Share of Te replaced by Se as a control on the formation energy of Zn4Cd2Te3S3 (Cm)

This section traces a search for the share of Te replaced by Se at which the formation energy of Zn4Cd2Te3S3 (Cm) equals -0.8397 eV/atom, within 0.0080 eV/atom, based on r2SCAN calculations performed in VASP 6.6.1. No settings other than 0, 33.3, 66.7 and 100 % were considered in the runs.

Starting at 66.7 %, the result is -0.7627 eV/atom. The value is too high, but with only one point the direction is unclear. A run at 100 % gives -0.8349 eV/atom. This meets the target: at 100 %, the value is -0.8349 eV/atom, close enough to -0.8397 eV/atom. The search took two runs.